Using PBEsol in the unnamed code, we look for the pressure that brings the volume per atom of AuSi4 (Ccce) to 15.372 Å³, within 0.060 Å³. What we have to work with is a fixed set of settings, namely 0, 2.5, 5 and 10 GPa.

Beginning at 0 GPa, the result is 15.977 Å³. The value so far is too high, and since pressure lowers the volume per atom, the next setting to try is 2.5 GPa, which gives 15.646 Å³. Following a straight line through the last two results lands us near 4.6 GPa. Running at the closest setting, 5 GPa, we get 15.348 Å³. That is within the tolerance of the target, so the search stops here.

Below, the runs we just went through are gathered into a single table, kept in the order they were done.

| pressure (GPa) | volume per atom (Å³) |
|---|---|
| 0 | 15.977 |
| 2.5 | 15.646 |
| 5 | 15.348 |